Target: a formation energy of -0.4239 eV/atom, within 0.1000 eV/atom. Candidates: 11 crystals of space group Cmcm. Each is calculated in turn with PBEsol, using Quantum ESPRESSO 7.5. Each candidate's volume per atom, as found in earlier calculations, is given in the table.

```
candidate,volume per atom (Å³)
LiClO4,12.156
NaNbO3,11.808
TiAl2,15.803
Al2Cu,14.199
TlCuO,17.672
ScVO4,12.899
CuAgO,13.194
LaMnSi2,17.963
AgAuS,19.772
Ta3N5,12.678
Ag2SiO3,14.206
```

Guide: among crystals of space group Cmcm, earlier results link a larger volume per atom with a higher formation energy in most cases.

First candidate: NaNbO3, with -2.5729 eV/atom.

To raise the result, the next crystal has a larger volume per atom: TlCuO, 17.672 Å³, giving -0.4514 eV/atom.

With this result the target -0.4239 eV/atom is met, and this crystal is the answer.